**Tuning the share of As replaced by Sb to reach a chosen lattice parameter a in In4As3P (P-43m)**

Take In4As3P (P-43m). We change its share of As replaced by Sb until the lattice parameter a is 6.24 Å, within 0.02 Å. The calculations are PBE, done in VASP 6.6.1. There are runs at 0, 33.3, 66.7 and 100 %. Those are the only settings we can use.

At 100 %, the first run gives 6.47 Å. With the extreme setting yielding an excessive value in the first run, the remaining candidates all lie on a single side. The subsequent calculation at 33.3 % returns 6.25 Å. That is close enough to the target. The search took two runs.